Finding a crystal with a chosen mean nearest-neighbour distance among crystals of space group C2/c

The mean nearest-neighbour distance should be 2.21 Å, within 0.04 Å. Candidates: 11 crystals of space group C2/c, calculated in turn with PET-OMat-S in UPET 0.3.1. Candidates with their known mean atomic mass:

\begin{tabular}{lr}
\hline
candidate & mean atomic mass (u) \\
\hline
In2PtBi2 & 168.5 \\
Ag2Au & 137.6 \\
HfTi2N3 & 52.7 \\
TaNb3N4 & 64.5 \\
FeSiO3 & 26.4 \\
ScTaO4 & 48.3 \\
RbGaS2 & 54.8 \\
Zn2As3I & 80.4 \\
TaNb2C3 & 67.1 \\
LiAgPtH2 & 62.4 \\
SnO2 & 50.2 \\
\hline
\end{tabular}

Among crystals of space group C2/c, a higher mean atomic mass has mostly gone with a larger mean nearest-neighbour distance in earlier results. The search uses this to pick candidates.

1. The search starts at LiAgPtH2, which gives a mean nearest-neighbour distance of 1.85 Å.
2. Below target. Next is Zn2As3I, with a higher mean atomic mass of 80.4 u: 2.54 Å.
3. Drawing a straight line through the last two results gives about 71.8 u for the mean atomic mass. Of those left, TaNb2C3 (67.1 u) is nearest: 2.23 Å.

The result is close enough to 2.21 Å, and the search ends with this crystal.